Exercise: which of 9 crystals that contain tin has a Debye temperature of 301.9 K, within 20.0 K? The Debye temperature is calculated with r2SCAN in VASP 6.6.1, one candidate at a time.

Below, mean nearest-neighbour distance for each candidate, taken from earlier calculations.

| candidate | mean nearest-neighbour distance (Å) |
|---|---|
| HfSi2SnO8 (Cmmm) | 1.838 |
| SiSn (zinc blende) | 2.605 |
| Sn4TeSe2S (Pmmm) | 2.965 |
| SnSiO4 (Cmmm) | 1.833 |
| PtSnS4 (P2/m) | 2.422 |
| GeSnPb2 (P-4m2) | 2.810 |
| AuSn (R-3m) | 2.847 |
| Si5Sn3 (P-43m) | 2.474 |
| Cd2SnO4 (Pbam) | 2.133 |

Earlier results for crystals that contain tin show that a larger mean nearest-neighbour distance mostly goes with a lower Debye temperature. This guides the choice.

Calculating Cd2SnO4 first yields a Debye temperature of 380.5 K. The result is above the target, so we move to a larger mean nearest-neighbour distance and take PtSnS4, at 2.422 Å. Result: 289.5 K. This crystal meets the tolerance and ends the search.